### Finding the share of Cl replaced by Br at which CrCl3 (single layer) reached the maximum atomic spin moment we wanted

What we set out to find was the share of Cl replaced by Br that brought the maximum atomic spin moment of CrCl3 (single layer) to 2.640 μB within 0.004 μB, using PBEsol calculations in Quantum ESPRESSO. Only the settings 0, 16.7, 66.7, 83.3 and 100 % are admissible for the calculations.

We opened with a run at 83.3 %. It returned 2.681 μB. That was too high, and from one run we could not tell which way to move, so we ran a second one at 100 %. It gave 2.771 μB. That was the wrong way. The next run was at 66.7 %, on the opposite side, and came out at 2.671 μB. That step went the right way but not far enough, so we went further, to 16.7 %. It gave 2.641 μB. This was close enough to 2.640 μB, so no further runs were needed.